The aim is to find the pressure at which HfTaGeO6 (Imm2) has a density of 9.79 g/cm³, to within 0.03 g/cm³. The runs use PBEsol in VASP 6.6.1. Keep in mind that runs are restricted to 0, 5, 10 and 15 GPa.

A first run at 0 GPa comes out at 9.59 g/cm³. The value so far is too low. Since pressure raises the density, the next setting to try is 10 GPa. It gives 9.98 g/cm³.

A straight line through the last two runs reaches the target at about 5.1 GPa. The nearest available setting is 5 GPa, which gives 9.79 g/cm³. This meets the target, and we stop.